### Finding the pressure that gives Ta3VO10 (Pm) a desired band gap

We ask at which pressure the band gap of Ta3VO10 (Pm) reaches 1.417 eV, within 0.010 eV, and answer this with PBEsol calculations in GPAW. The crystal structures had been relaxed with r2SCAN before these calculations. Runs are available at 0, 5, 10, 15 and 20 GPa and at no other settings.

Our first calculation was done at 0 GPa. It yields 1.331 eV. Because the first run was already at a limit of the range and came out too low, the remaining choices all fall on one side. 10 GPa was next in line and produced 1.411 eV. That result lies within the tolerance, and no further runs were needed. The search took two runs in total.